# Minimum direct gap of KF (zinc blende) as a function of pressure

I ran r2SCAN in the unnamed code to find the pressure at which KF (zinc blende) reaches a minimum direct gap of 7.3 eV. The tolerance was 0.2 eV. At the moment the only settings I can compute are -2, -1, 0, 1.8, 4.2, 9, 18, 30, 45 and 60 GPa.

At 0 GPa, the first result is 6.0 eV. That lies below the target. A second run at -2 GPa was needed to find the direction. It gives 5.6 eV. A straight line through the last two runs reaches the target at about 6.5 GPa. The nearest available setting is 4.2 GPa, which gives 6.4 eV. A linear estimate through the last two runs points to about 11.2 GPa. 9 GPa is the nearest setting available, and it gives 6.8 eV. The linear estimate from the last two runs is about 15.0 GPa. I used 18 GPa, the closest setting, and got 7.3 eV. This is close enough to 7.3 eV. The search ends after five runs.